Searching crystals that contain gadolinium for a wanted density

We search 17 crystals that contain gadolinium for one whose density equals 11.26 g/cm³ within 0.20 g/cm³. Each candidate in turn gets a calculation with PBE in VASP. Each candidate comes with a known mean atomic mass, as listed below:

```
candidate,structure,mean atomic mass (u)
Gd8Se3SO8,P-3m1,82.7
GdAlHg,P6_3/mmc,128.3
Gd3SbC,Pm-3m,121.1
Gd2AgGe2,P4/mbm,113.5
GdScF6,P-3m1,39.5
GdGa3O6,Cm,46.2
GdNi,Cmcm,108.0
GdV2Ge2,I4/mmm,80.9
GdHf2Ge2,I4/mmm,131.9
Gd3AlGe,Pm-3m,114.3
GdGaO3,R-3c,55.0
LaGdSeO2,P3m1,81.4
GdAlGa2O6,Cm,42.0
GdY2SbC,P4/mmm,93.8
GdLuIn2,Heusler,140.5
CeGd2O3,I-4m2,83.8
LaGdPt2Bi2,P-4m2,184.0
```

To choose among the candidates, the search uses what earlier results show for crystals that contain gadolinium, namely that a higher mean atomic mass mostly comes with a higher density. Starting with GdAlGa2O6, we find a density of 5.76 g/cm³. The result lies below the target. We therefore turn to LaGdPt2Bi2, whose mean atomic mass of 184.0 u is higher, and obtain 11.25 g/cm³. So the search ends here, with the crystal it looks for.